The aim is to find which of 10 crystals of space group I4_1/a has a band gap of 3.435 eV, within 0.100 eV. The band gap is calculated with PBEsol in VASP 6.6.1, one candidate at a time.

Each candidate's mean atomic mass is already available, as listed below.

| candidate | mean atomic mass (u) |
|---|---|
| In4Ag | 113.43 |
| LaNbS4 | 60.01 |
| GdNbO4 | 52.36 |
| MoPbO4 | 61.19 |
| TaAlO4 | 45.32 |
| ZrHfO4 | 55.62 |
| WPbO4 | 75.84 |
| ZrTiO4 | 33.85 |
| NaTcO4 | 30.66 |
| BaWSe4 | 106.18 |

In crystals of space group I4_1/a, earlier results link a higher mean atomic mass mostly to a smaller band gap. This trend guides which candidate comes next. The first candidate is TaAlO4, with a band gap of 3.546 eV. To lower the result, GdNbO4 is chosen for its higher mean atomic mass of 52.36 u. It gives 3.488 eV. With the target of 3.435 eV met within tolerance, this crystal ends the search. In total, two runs were made.